Among 8 crystals that contain zinc, which one has a band gap of 1.34 eV, within 0.07 eV? To answer this, we calculate the band gap with PBEsol+D3 in GPAW, one candidate after another. Before these calculations, all structures were relaxed with r2SCAN. We already know the mean atomic mass of all candidates. It is listed below.

| candidate | mean atomic mass (u) |
|---|---|
| ZnHgTeS (R3m) | 106 |
| Zn2PHS5 (P-1) | 36 |
| ZnCd5Te4Se2 (P3m1) | 108 |
| Zn5Cd3S8 (P3m1) | 58 |
| ZnCdSeS (P3m1) | 72 |
| MgZnCu6 (P4/mmm) | 59 |
| MgZnO2 (P3m1) | 30 |
| ZnInBiTe (R3m) | 129 |

Among crystals that contain zinc, a higher mean atomic mass mostly goes with a smaller band gap. We use this to guide the search.

The search starts with Zn2PHS5, which gives 2.18 eV.

Too high. We move to a higher mean atomic mass and select ZnCdSeS, with 72 u. There the value is 0.67 eV.

On a linear estimate, the target corresponds to a mean atomic mass of about 56 u. The nearest remaining candidate is Zn5Cd3S8, with a mean atomic mass of 58 u. It yields 1.12 eV.

The search ends here without a match. The results so far, together with the rule that guided the search, place the wanted crystal at a mean atomic mass between 36 u and 58 u. None of the untried candidates lies in that range. The closest result was that of Zn5Cd3S8, at 1.12 eV.